Calculations with r2SCAN+rVV10 in VASP are used to find out at which strain along [010] under uniaxial stress the median optical transition energy of SnS (Cmcm) equals 2.820 eV, to within 0.006 eV. The set of settings for which runs can be carried out is fixed to -1.6, -0.8, 0, +0.8 and +1.6 %.

At +1.6 %, the first calculation gives 2.911 eV.

With the first run at the edge of the available settings already too high, the search can only continue in one direction. It proceeds to +0.8 %, where the result is 2.879 eV.

From the last two runs, a linear estimate puts the target at about −0.68 %. The run is made at −0.8 %, the nearest available setting, and gives 2.818 eV.

The search is complete after three runs, because this value is within the tolerance.